Using PBEsol in GPAW, candidates from 12 crystals that contain nickel are calculated one after another until one has a Fermi velocity of 6.6 ×10⁵ m/s, within 0.2 ×10⁵ m/s. The volume per atom of each candidate, known from earlier calculations:

| candidate | volume per atom (Å³) |
|---|---|
| MnFeNi2 (I-4m2) | 11.252 |
| NiAu2Sn (F-43m) | 16.609 |
| HfVNi2 (P4/mmm) | 13.647 |
| HfFeCoNi (P4mm) | 13.159 |
| InNiSb (half-Heusler) | 19.638 |
| TiCo2Ni (P4/mmm) | 11.228 |
| NiCu3 (P4/mmm) | 11.104 |
| NiSe (zinc blende) | 18.094 |
| NiIrRu2 (P-6m2) | 12.924 |
| NiPtGe (I-4m2) | 14.895 |
| InNi3 (Cu3Au type) | 12.472 |
| NiCuAuSn (F-43m) | 15.134 |

Earlier results for crystals that contain nickel show that those with a larger volume per atom mostly have a higher Fermi velocity. This guides the choice here.

Calculated first, TiCo2Ni has a Fermi velocity of 2.4 ×10⁵ m/s.

That is too low, so a crystal with a larger volume per atom is next: NiAu2Sn, at 16.609 Å³. It gives 6.5 ×10⁵ m/s.

That matches the target of 6.6 ×10⁵ m/s, so this is the crystal sought. The search ends after two runs.